At which pressure does YNi4B (P6/mmm) have a lattice parameter c of 6.843 Å? A deviation of up to 0.005 Å is accepted. The search uses PBEsol calculations run in VASP. Only the settings 0, 2.5, 5, 7.5 and 10 GPa are available for runs.

A first run at 0 GPa gives 6.868 Å. The last result was too high. It follows from physics that pressure usually shortens the lattice parameters. The search accordingly proceeds to 5 GPa. The run gives 6.819 Å.

By a straight line through the last two points, the target lies near 2.6 GPa. 2.5 GPa is the nearest setting available. It yields 6.842 Å. The condition is fulfilled. No further runs are needed.